## Search over pressure for a chosen minimum direct gap in KTlTeCl6 (P4_2/mmc)

This section records a search for the pressure that brings the minimum direct gap of KTlTeCl6 (P4_2/mmc) to 2.27 eV, with a tolerance of 0.01 eV. All runs use LDA in Quantum ESPRESSO. Calculations are available only at the following settings: 0, 1.5, 3 and 4.5 GPa.

Starting at 0 GPa, the result is 2.39 eV.

The search proceeds to 1.5 GPa and obtains 2.28 eV. This follows from the first run, made at the edge of the range, having returned too high a value, which left only one side to explore. This is within the tolerance, and the search ends after two runs.